The aim is to find the biaxial strain in the (001) plane at which the density of AsSI (Pnma) reaches 4.653 g/cm³, within 0.010 g/cm³. Calculations with r2SCAN+D3(BJ) in VASP are used to answer this. Only the settings -2, -1, 0, +1 and +2 % were available for the runs.

At -1 %, the first calculation gives a value of 4.778 g/cm³. At this point the result is too high. It is known that stretching a crystal usually lowers its density. This points the search toward 0 %, where the value is 4.717 g/cm³. A straight line through the last two runs reaches the target at about +1.0 %. The nearest available setting is +1 %, which gives 4.654 g/cm³. This meets the target of 4.653 g/cm³: at +1 %, the value is 4.654 g/cm³, reached after three runs.

The following table gathers every run from the preceding description, in chronological order.

```
strain (%)  density (g/cm³)
-1                    4.778
0                     4.717
1                     4.654
```